### The density across crystals that contain oxygen and the search for a desired value

There are 12 crystals that contain oxygen to choose from, and the aim is a density of 6.09 g/cm³, within 0.20 g/cm³. Each candidate's density is computed separately at the revPBE+D3(BJ) level in VASP 6.6.1. Each candidate's mean atomic mass is known from the outset and appears in the table that follows.

| candidate | mean atomic mass (u) |
|---|---|
| CoPtO2 (R-3m) | 72 |
| SiO2 (P3_221) | 20 |
| MnO2 (P-3m1) | 29 |
| HfO2 (P4_2/nmc) | 70 |
| BaTiO3 (cubic perovskite) | 47 |
| SnO2 (R-3m) | 50 |
| La2O3 (P-3m1) | 65 |
| Fe2O3 (R-3c) | 32 |
| SnO2 (rutile) | 50 |
| PbTiO3 (cubic perovskite) | 61 |
| SrO (rock salt) | 52 |
| CdO (rock salt) | 64 |

Among crystals that contain oxygen, a higher mean atomic mass has generally gone together with a higher density in earlier results. The search makes use of this.

The first candidate is SnO2 (rutile), whose density comes out at 6.73 g/cm³. As the result exceeds the target, the next candidate should have a lower mean atomic mass. BaTiO3, with 47 u, yields 6.02 g/cm³. This is the crystal that was sought, and the search ends after two runs.